The task is to find the biaxial strain in the (0001) plane at which the density of Al2In3As5 (R3m) reaches 5.107 g/cm³, within 0.008 g/cm³. We answer this with GFN1-xTB calculations in tblite. The available settings are -1, 0, +1 and +2 %. Nothing in between can be computed.

At 0 %, our first calculation gives 5.154 g/cm³.
A value that is too high has to be corrected, and because stretching a crystal usually lowers its density, the correction means going to +2 %. That run gives 5.051 g/cm³.
Drawing a straight line through the last two results, the target lies near +0.9 %. The nearest available setting, +1 %, gives 5.104 g/cm³.
That is close enough to 5.107 g/cm³, and the search ends after three runs.